## Finding the strain along [001] under uniaxial stress for a set uniaxial stress in CoPd (Cmmm)

At which strain along [001] under uniaxial stress does the uniaxial stress of CoPd (Cmmm) come to -1.02 GPa, within 0.20 GPa? Calculations with MACE-MPA-0 in MACE answer this. Only the settings -2, -1, +1 and +2 % are available for this search.

A first run at +2 % returns 2.09 GPa.

The current value is too high. It is known that more stretching needs more tensile stress. This points the search to -1 %, and the run there gives -1.06 GPa.

The run at -1 % meets the target of -1.02 GPa with -1.06 GPa, after two runs in all.

Exactly -1.02 GPa would follow at about -0.96 %, by interpolation between the runs.